**Reaching a set lattice parameter c in LaIr3Si2 (P6/mmm) by varying the pressure**

Which pressure puts the lattice parameter c of LaIr3Si2 (P6/mmm) at 3.645 Å, within 0.002 Å? Calculations with PBEsol in VASP 6.6.1 settle it. Runs are only available at 0, 2.5, 5 and 7.5 GPa.

A first run at 0 GPa gives 3.678 Å. The value is too high, and since pressure usually shortens the lattice parameters, the next run uses 2.5 GPa. It gives 3.667 Å. Drawing a straight line through the last two results gives about 7.5 GPa. At 7.5 GPa, the closest setting, the result is 3.646 Å. That meets the target of 3.645 Å within the tolerance, so no further runs are needed.